This search asks at which thickness of a hydrogen-capped film with (111) faces the band gap of Si (diamond) reaches 0.86 eV, within 0.01 eV. PBE calculations in VASP answer it. A run is possible at 9.5, 12.6, 15.8 and 19 Å, and at no setting in between or beyond.

A first run at 12.6 Å returns 1.00 eV.

The value lies above the target. A single run cannot tell the direction, so we try 9.5 Å next and obtain 1.14 eV.

Since the result moves away from the target, the next run goes to 19 Å, on the other side. It gives 0.86 eV.

That matches the target of 0.86 eV within the tolerance, and the search ends after three runs.